Searching films with (110) faces for a target ionisation energy

We searched 12 films with (110) faces for an ionisation energy of 5.19 eV within 0.10 eV, calculating one candidate at a time with HSE06@PBE in GPAW. These calculations use structures relaxed with PBEsol. Earlier calculations give the band gap of each candidate:

```
candidate     crystal structure             film  band gap (eV)
SnSiO4(110)              C222_1           15.3 Å          4.338
ZnCl2(110)                I-42d            9.7 Å          5.286
Rb2IBr(110)              P4/mmm            7.1 Å          5.066
AlP(110)            zinc blende           15.5 Å          1.929
GaAlN2(110)              P4/mmm            8.3 Å          2.071
SnSeS(110)                 Imma           10.6 Å          1.312
SnC(110)            zinc blende  5.3 Å, H-capped          3.060
BC2N(110)                P222_1           10.2 Å          1.224
GaInP2(110)               I-42d            4.0 Å          2.497
SiSn(110)           zinc blende  8.5 Å, H-capped          1.762
CsRbCl2(110)             P4/mmm           13.5 Å          5.835
Na2PS3(110)                C2/m           16.7 Å          3.939
```

Earlier results for films with (110) faces show that those with a larger band gap mostly have a higher ionisation energy, which guides the choice.

We start with Rb2IBr(110), which gives 6.47 eV. Since the value is too high, we pick Na2PS3(110) with its smaller band gap (3.939 eV) and obtain 5.71 eV. By a straight line through the last two results, the target lies at a band gap of about 3.168 eV. The closest remaining crystal, SnC(110) (3.060 eV), gives 5.15 eV. That is within tolerance. This crystal is the one looked for, and the search ends.